Screening crystals that contain gallium for a given mean nearest-neighbour distance

The question is which of 9 crystals that contain gallium has a mean nearest-neighbour distance of 2.553 Å, within 0.010 Å. The mean nearest-neighbour distance was calculated for one candidate at a time, with PBE in VASP.

The mean atomic mass is already known for all candidates:

| candidate | structure | mean atomic mass (u) |
|---|---|---|
| Sc3GaN4 | Imma | 32.6 |
| GaIn7As4P4 | Pmm2 | 81.1 |
| Y2GaN3 | P-3m1 | 48.3 |
| MnGaNi2 | Heusler | 60.5 |
| Sc4GaInN6 | Pmmn | 37.4 |
| Ga2NiTe4 | P-42m | 101.2 |
| Al2GaSb2P | P3m1 | 66.4 |
| Ga2SbAsP2 | Imm2 | 66.3 |
| Ca2GaAuO4 | P4/mmm | 51.4 |

Earlier results for crystals that contain gallium show that those with a higher mean atomic mass mostly also have a larger mean nearest-neighbour distance, and this is used to guide the choice of candidates.

1. For the first candidate, Y2GaN3, the mean nearest-neighbour distance comes out as 2.333 Å.
2. The value is too low. Moving to a higher mean atomic mass, the next candidate was GaIn7As4P4, with 81.1 u, and it gave 2.559 Å.

That matches the target of 2.553 Å, so this crystal is the one looked for.